Finding the biaxial strain in the (010) plane that gives TaW3S8 (Pmm2) a chosen density

Here is our question. At which biaxial strain in the (010) plane does the density of TaW3S8 (Pmm2) reach 7.61 g/cm³, within 0.02 g/cm³? We answer it with PBE+D3(BJ) calculations in VASP. Keep in mind that only a few settings are available. They are -1, 0, +1 and +2 %.

Let us start with 0 %. The result is 7.74 g/cm³. The current value is too high. Here the physics helps, since stretching a crystal usually lowers its density. The next setting is therefore +2 %. It gives 7.48 g/cm³. From the last two runs, a linear estimate gives about +1.0 %. The nearest available setting is +1 %. It yields 7.61 g/cm³. +1 % is the answer. It gives 7.61 g/cm³, which meets the target of 7.61 g/cm³. This took three runs.